To find the strain along [1-100] under uniaxial stress that brings the mean nearest-neighbour distance of Rh3Te8 (R-3) to 2.6338 Å (within 0.0004 Å), a series of PBEsol calculations was run in VASP. Runs are available only at -2.25, -1.5, -0.75 and 0 %.

Starting at 0 % yields 2.6392 Å.

So far the value is too high, and stretching a crystal usually moves its atoms apart. On that basis -1.5 % is next. Outcome: 2.6341 Å. The result meets the target (2.6338 Å) within tolerance. Search complete.